### Finding the biaxial strain in the (001) plane that gives ZrTi2VC4 (Pmmm) a desired volume per atom

For ZrTi2VC4 (Pmmm), the biaxial strain in the (001) plane is sought at which its volume per atom comes to 9.99 Å³, within 0.04 Å³, by means of vdW-DF-cx calculations performed with SIESTA 5.4.2. Calculations are available only at -3.6, -2.4, -1.2 and 0 %, so the answer can be given only in terms of these settings.

The search begins at 0 %, where the calculation yields 10.45 Å³. It is established that stretching a crystal usually gives it more volume. As the value found up to this point is too high, the search continued at -1.2 %, where the calculation gave 10.27 Å³.

From a straight line through the last two results, the target should be reached at about -3.1 %, and the run at the nearest available setting, -3.6 %, yields 9.91 Å³. The results at -3.6 % and -1.2 % bracket the target, and the next run accordingly uses -2.4 %, which lies between them. It yields 10.09 Å³. The search ends without a setting that meets the tolerance. The target of 9.99 Å³ lies between the results at the neighbouring settings -3.6 % and -2.4 %, yet neither comes close enough, the nearer being -3.6 % with 9.91 Å³. A straight line between the two results would reach the target at about -3.1 %.